To find which of 10 crystals that contain lead reaches a formation energy of −1.659 eV/atom (within 0.060 eV/atom), candidates were run one by one with PBEsol in GPAW.

Earlier calculations give the volume per atom for every candidate, as listed below.

| candidate | structure | volume per atom (Å³) |
|---|---|---|
| ZnPb2S3 | Immm | 22.27 |
| ScNbPb2O6 | Amm2 | 13.69 |
| HgSnPbSe3 | P3m1 | 25.72 |
| GaAu4Pb | R3 | 19.61 |
| Al2SnPbO6 | Fm-3m | 10.48 |
| SiSnPb2O6 | R-3 | 11.66 |
| BaPb | Cmcm | 40.04 |
| Pb4TeSeS2 | Cmmm | 28.23 |
| Sn4Pb4TeSe3S4 | R3m | 26.40 |
| SiGeSnPbO8 | P2 | 10.52 |

Guided by earlier results for crystals that contain lead, where a larger volume per atom mostly came with a higher formation energy, the search picks candidates accordingly. Starting with GaAu4Pb gives a formation energy of −0.025 eV/atom. Too high. Moving to a smaller volume per atom, the next candidate is Al2SnPbO6 (10.48 Å³), which gives −1.858 eV/atom. On a linear estimate, the target corresponds to a volume per atom of about 11.47 Å³. Running SiSnPb2O6, the closest remaining candidate at 11.66 Å³, gives −1.695 eV/atom. This is the crystal the search was looking for, so it ends here.